**A chosen elastic constant C11 sought among crystals that contain lanthanum**

Target: an elastic constant C11 of 250 GPa within 8 GPa, among 11 crystals that contain lanthanum. Each candidate is calculated in turn with SevenNet-l3i5 in SevenNet.

Below are the formation energies of all candidates, as calculated earlier.

| candidate | formation energy (eV/atom) |
|---|---|
| NaLaHf2O6 (P4/mmm) | -3.26 |
| La2YAlO6 (R-3) | -3.32 |
| LaTiAsO6 (P312) | -2.54 |
| LaScAl2O6 (Fm-3m) | -3.06 |
| La3TiAl2O9 (P4/mmm) | -3.26 |
| KLaSn2O6 (P4/mmm) | -2.12 |
| LaScTaNbO8 (I-4) | -3.06 |
| KLaHf2Se6 (P4/mmm) | -1.36 |
| La2MgSiO6 (P4/mmm) | -3.01 |
| RbLaRu2O6 (P4/mmm) | -1.65 |
| LaIrGe (I4_1md) | -0.87 |

For crystals that contain lanthanum, earlier results link a higher formation energy mostly to a lower elastic constant C11. The choice of candidates follows this.

1. La2MgSiO6 first. Its elastic constant C11 comes out as 291 GPa.
2. The value is above the target, so the next candidate has a higher formation energy. This is LaTiAsO6 (-2.54 eV/atom), which gives 247 GPa.

This crystal is the one looked for, and the search ends here.